We want to find, among 13 films with (110) faces, one with an electron affinity of 4.93 eV (within 0.10 eV). Each candidate is calculated in turn using HSE06@PBE in GPAW 26.7.0. All structures used here come from an earlier relaxation with PBEsol.

Earlier calculations give the band gap for every candidate, listed below.

| candidate | crystal structure | film | band gap (eV) |
|---|---|---|---|
| MgZnO2(110) | P4/mmm | 4.2 Å | 2.9 |
| Na2HF(110) | P4/mmm | 4.7 Å | 4.7 |
| NaBr(110) | rock salt | 8.4 Å | 4.8 |
| GaAlP2(110) | I-42d | 5.8 Å | 1.1 |
| PbTe(110) | rock salt | 4.6 Å | 1.5 |
| InAlN2(110) | I-42d | 10.0 Å | 2.1 |
| ZnO(110) | zinc blende | 9.7 Å | 2.8 |
| Sn3TeSe3S2(110) | – | 8 Å, Te at the surface | 0.9 |
| ZrHfO4(110) | I4_1/a | 5.4 Å | 4.8 |
| CsI(110) | rock salt | 5.4 Å | 4.7 |
| LiZnN(110) | half-Heusler | 6.9 Å | 1.5 |
| Cd2TeSe(110) | – | 9 Å, Te at the surface | 2.0 |
| SrS(110) | – | 8 Å, Sr at the surface | 3.2 |

For films with (110) faces, earlier results show that those with a larger band gap mostly have a smaller electron affinity. That helps decide which candidate to try next.

I started with InAlN2(110), whose electron affinity comes out as 4.06 eV. The value is below the target. A crystal with a smaller band gap is needed, so I took GaAlP2(110) (band gap of 1.1 eV), and it gives 4.89 eV. That is within tolerance, so this crystal is the answer to the search.